Search among crystals of three elements for a specified longitudinal speed of sound

Which of 10 crystals of three elements has a longitudinal speed of sound of 10.01 km/s, to within 0.20 km/s? Candidates are calculated one after another with PBEsol in VASP. The following table lists the mean nearest-neighbour distance of the candidates, taken from previous calculations.

| candidate | mean nearest-neighbour distance (Å) |
|---|---|
| B4AsP3 (P-43m) | 1.98 |
| V2RuW (Heusler) | 2.61 |
| W2MoSi6 (C222) | 2.56 |
| Pb3Se2S (P-3m1) | 3.00 |
| VAlC2 (R3m) | 1.89 |
| TlCu4S3 (P4/mmm) | 2.42 |
| MgPtSb (half-Heusler) | 2.72 |
| GaInSe2 (Pmn2_1) | 2.52 |
| Zr2HfN3 (P-3m1) | 2.25 |
| CdPb3F8 (Pm-3m) | 2.42 |

For crystals of three elements, previous results show a tendency for the longitudinal speed of sound to be lower where the mean nearest-neighbour distance is larger. This is used to guide the search. Pb3Se2S is taken as the starting candidate, and its longitudinal speed of sound is found to be 3.45 km/s. With the value too low, B4AsP3 is chosen next for its smaller mean nearest-neighbour distance of 1.98 Å. The calculation returns 10.03 km/s. The deviation from the target is within the tolerance, which identifies this crystal as the one sought.